At which strain along [110] under uniaxial stress does the Fermi velocity of TiNbRu2 (P4/mmm) reach 3.614 ×10⁵ m/s, within 0.005 ×10⁵ m/s? Calculations with PBEsol in VASP are used to find out. Runs can be done only at -2.25, -1.5, -0.75 and 0 %, and at no other settings.

Run one is at 0 % and comes out at 3.534 ×10⁵ m/s.

Run one used an extreme setting, and its value was too low. That leaves settings on one side only, and -1.5 % comes next, giving 3.613 ×10⁵ m/s.

Close enough to 3.614 ×10⁵ m/s, so no further runs are needed.